**Finding the strain along [1-100] under uniaxial stress that gives CuAuSn2 (P-3m1) the wanted density**

Goal: find the strain along [1-100] under uniaxial stress at which the density of CuAuSn2 (P-3m1) is 9.661 g/cm³, give or take 0.005 g/cm³. The calculations are done with PBE in VASP. Only a fixed set of settings is available for runs, namely -4.5, -3, -1.5 and 0 %.

At -4.5 %, the first calculation gives 9.745 g/cm³.
We know that stretching a crystal usually lowers its density. With the current value too high, that points toward -1.5 %, which comes out at 9.658 g/cm³.
That lands within the tolerance, so we are done after two runs.
For reference, interpolation between the runs gives about -1.60 % for exactly 9.661 g/cm³.